### Searching crystals that contain barium for a target maximum zone-centre phonon frequency without LO shift

This entry identifies which of 15 crystals that contain barium has a maximum zone-centre phonon frequency without LO shift of 262.97 cm⁻¹, within 20.00 cm⁻¹. It calculates the maximum zone-centre phonon frequency without LO shift for one candidate at a time with PBEsol in the unnamed plane-wave code.

The following table gives the bulk modulus of each candidate from earlier calculations.

| candidate | bulk modulus (GPa) |
|---|---|
| BaSrHf2O6 (Amm2) | 157 |
| Ba2ZrHfO6 (P4/mmm) | 166 |
| BaAl2AuGe (I4mm) | 71 |
| BaAlGa (P-6m2) | 40 |
| BaGa2 (P4/nmm) | 30 |
| BaHfZn2 (P4/mmm) | 57 |
| BaLiAgGeSe4 (I-4) | 39 |
| BaMgAl3 (I-4m2) | 49 |
| Ba2ZrGeO6 (P4/mmm) | 163 |
| BaTiS4 (C2/c) | 35 |
| Ba3ZrSn2O9 (P-3m1) | 156 |
| Ba2SrO3 (Cmcm) | 78 |
| Ba2TaInO6 (P4/mmm) | 151 |
| Ba2ZrSnO6 (P4/mmm) | 158 |
| Ba4ClF7 (Pm) | 29 |

Earlier results for crystals that contain barium show that those with a higher bulk modulus mostly have a higher maximum zone-centre phonon frequency without LO shift. This guides the choice of candidates. Starting with Ba2TaInO6, the search obtains 751.22 cm⁻¹. Since the value lies above the target, the search picks BaGa2, whose bulk modulus of 30 GPa is lower. It gives 172.57 cm⁻¹. A linear estimate from the last two results places the target near a bulk modulus of 49 GPa. The closest candidate left is BaMgAl3, at 49 GPa, which yields 322.37 cm⁻¹. The last two results, joined by a straight line, point to a bulk modulus of about 41 GPa. BaAlGa (40 GPa) lies nearest and gives 268.61 cm⁻¹. This matches the target of 262.97 cm⁻¹, and the search ends after four runs.